Among 14 crystals that contain phosphorus, one with a Debye temperature of 246 K to within 10 K is sought. Each candidate in turn is calculated with WC in SIESTA. The table below lists the mean nearest-neighbour distance of each candidate, taken from calculations made earlier.

```
candidate     structure  mean nearest-neighbour distance (Å)
InP         zinc blende                                 2.56
ZnAlPSe             R3m                                 2.38
InP            wurtzite                                 2.56
Ga4Sb3P           P-43m                                 2.52
Ga3CuP2Se2        P-4m2                                 2.38
LiPSe2           P4/mmm                                 2.59
AlP         zinc blende                                 2.38
GaInP2            P-4m2                                 2.43
In3SbP2           I-4m2                                 2.62
In4Sb3P           P-4m2                                 2.74
Ga3CuP2Te2        P-4m2                                 2.46
AlIn3P4           P-43m                                 2.46
In2AsP             P3m1                                 2.58
LiBeP            P4/nmm                                 2.34
```

Since earlier results for crystals that contain phosphorus mostly pair a larger mean nearest-neighbour distance with a lower Debye temperature, the candidates are chosen accordingly.

1. The calculation for the first candidate, InP (wurtzite), yields 291 K.
2. The result is too high. The next candidate therefore has a larger mean nearest-neighbour distance: LiPSe2, at 2.59 Å, which gives 377 K.
3. The value for LiPSe2 departs from the target, which the rule of thumb did not predict. The mean nearest-neighbour distance is thus not all that counts, and the search proceeds. Since the value is too high, In4Sb3P is chosen next for its larger mean nearest-neighbour distance of 2.74 Å. It yields 210 K.
4. This is too low, so a crystal with a smaller mean nearest-neighbour distance comes next: In3SbP2, with a mean nearest-neighbour distance of 2.62 Å. It gives 245 K.

With this result the search is complete after four runs, and this crystal is the one sought.